Biaxial strain in the (10-10) plane required for a target in-plane stress in CrRe2 (P-3m1)

This section determines the biaxial strain in the (10-10) plane for which CrRe2 (P-3m1) has an in-plane stress of −7.006 GPa, with a tolerance of 1.000 GPa. The calculations were done with VASP at the LDA level. Calculations are available only at the following settings: -2.4, -1.2, +1.2 and +2.4 %.

A first calculation at +1.2 % yields 6.556 GPa.
The current result is too high. Since more stretching needs more tensile stress, the next run uses −1.2 %, on the side this indicates. It gives −7.034 GPa.
The result is within the tolerance, so no further runs are needed. Total: two runs.